**Finding a crystal with a chosen maximum zone-centre phonon frequency without LO shift among crystals of space group P-6m2**

The task is to find, among 10 crystals of space group P-6m2, one whose maximum zone-centre phonon frequency without LO shift is 663 cm⁻¹ to within 20 cm⁻¹. Each candidate is calculated in turn with PBEsol in VASP.

For each candidate, the bulk modulus is known from previous calculations. We list these values first.

```
candidate  bulk modulus (GPa)
Zr4AlSiN2                 162
CsZnP                      39
NbW2CN2                   387
TaMoC2                    340
CsZnSb                     27
AlGaIn2S6                  83
HfNbCN                    235
CsZnAs                     33
BaCuAs                     59
Sc5AlN6                   174
```

We can use what is known about crystals of space group P-6m2. In earlier results, those with a higher bulk modulus mostly had a higher maximum zone-centre phonon frequency without LO shift, and we choose the next candidate accordingly. For BaCuAs, our first candidate, the calculation gives 192 cm⁻¹. We fell short, so next comes NbW2CN2, whose bulk modulus of 387 GPa is higher. Its result is 702 cm⁻¹. The linear estimate gives a bulk modulus of about 362 GPa. The nearest candidate left is TaMoC2, whose bulk modulus is 340 GPa, and its result is 731 cm⁻¹. The result for TaMoC2 moved away from the target, against the rule of thumb. So bulk modulus is not all that counts, and we carry on with the search. Since we are above the target, we move to a lower bulk modulus. The candidate is HfNbCN (235 GPa), and it gives 655 cm⁻¹. This crystal is the one we were looking for, since its result lies within the tolerance of the target.